For GeC (P3m1), the task is to locate the biaxial strain in the (0001) plane that gives a band gap of 2.764 eV, with a tolerance of 0.020 eV. The runs are done with GLLB-SC in GPAW. The crystal structures used here had been relaxed beforehand with r2SCAN. Runs exist for -4.5, -3, -1.5 and 0 % and for no other settings, so the question has to be answered on this grid.

A first calculation at 0 % yields 2.969 eV.
Since the first run, made at the end of the range, gave a value that was too high, every setting that could lower it lies on the same side. We take −1.5 % next and find 2.898 eV.
Drawing a straight line through the last two results, we expect the target near −4.3 %. We run the closest available setting, −4.5 %, and obtain 2.566 eV.
A linear estimate based on the last two runs places the target at roughly −2.7 %. At −3 %, the closest setting we can use, the result is 2.771 eV.
With this value inside the tolerance, the search is complete after four runs.